This search looks for the strain along [110] under uniaxial stress that gives Cu2Au (I4/mmm) a transverse strain of -0.360 %, to within 0.040 %. Each run is an EAM calculation in LAMMPS. The possible settings are -1, -0.5, +0.5 and +1 %. Values between them were not calculated.

The first run is made at -0.5 %. The result is 0.185 %. The result so far was too high. Since a crystal that is stretched in one direction usually shrinks across it, the next run used +0.5 %. It gave -0.203 %. A straight line through the last two runs reaches the target at about +0.90 %. The nearest available setting is +1 %. It gives -0.374 %. This is close enough to the target. The search took three runs in all.